# Which of the crystals of space group C2/m has the wanted shear modulus

Among 14 crystals of space group C2/m, we look for one whose shear modulus is 62 GPa, allowing 2 GPa. Each candidate's shear modulus is calculated in turn using CHGNet 0.3.0 in the chgnet package.

For reference, the table lists the mean nearest-neighbour distance of each candidate, taken from earlier calculations.

| candidate | mean nearest-neighbour distance (Å) |
|---|---|
| Ti2NbVO8 | 1.986 |
| Er2Si2O7 | 1.752 |
| Li2TiCoO4 | 2.031 |
| ZrTi2NbO8 | 2.015 |
| HfV3O8 | 1.921 |
| HfTi2NbO8 | 2.013 |
| Sr4MnCuO6 | 2.135 |
| Y2Si2O7 | 1.758 |
| Na2FeCoF6 | 2.124 |
| Sc2Si2O7 | 1.723 |
| Na2CoSnO4 | 2.187 |
| CaFeBrO2 | 2.244 |
| Ti2TaNbO8 | 2.010 |
| Al3WMo2O12 | 1.937 |

Among crystals of space group C2/m, a larger mean nearest-neighbour distance has mostly gone together with a lower shear modulus in earlier results. This trend, which we apply only within crystals of space group C2/m, guides our choice.

1. Ti2TaNbO8 is calculated first, and its shear modulus is 45 GPa.
2. As this falls short, the next choice is HfV3O8, whose mean nearest-neighbour distance of 1.921 Å is smaller, and its result is 66 GPa.
3. The linear estimate from the last two results is a mean nearest-neighbour distance of roughly 1.938 Å. Among those left, Al3WMo2O12, at 1.937 Å, is nearest, and its calculation gives 65 GPa.
4. The value is too high. A larger mean nearest-neighbour distance should help, so we take Ti2NbVO8, whose mean nearest-neighbour distance is 1.986 Å, and obtain 62 GPa.

This crystal satisfies the target of 62 GPa, which ends the search.